The aim was to find the biaxial strain in the (100) plane at which Ba3TiSn2O9 (P4/mmm) attained a density of 6.95 g/cm³ within 0.01 g/cm³. Calculations were performed with PBEsol in VASP 6.6.1. Only the settings -1.6, -0.8, 0, +0.8 and +1.6 % were available for the calculations.

At 0 %, the initial run resulted in 6.88 g/cm³.

The value obtained so far was too low. Since stretching a crystal usually lowers its density, the search moved to -0.8 %, which gave 6.95 g/cm³. This met the target of 6.95 g/cm³ within the tolerance, completing the search after two runs.